### Finding the pressure that gives KPb2PCl2 (P-6m2) a chosen mean nearest-neighbour distance

Our target is a mean nearest-neighbour distance of 2.959 Å for KPb2PCl2 (P-6m2), with a tolerance of 0.008 Å. The setting we vary is the pressure, and each run uses PBE+D3(BJ) in SIESTA. Runs are limited to 0, 2, 4, 6 and 8 GPa, and no other setting can be chosen.

The first run, at 4 GPa, gives 2.923 Å. The current value is too low. Since pressure usually brings the atoms closer together, the next setting has to lie on the side that corrects this, which is 0 GPa. It gives 3.015 Å. A straight line through the last two runs reaches the target at about 2.4 GPa. The nearest setting available is 2 GPa, which gives 2.964 Å. Since this is close enough to 2.959 Å, within the tolerance, no further runs are needed. The search took three runs in total.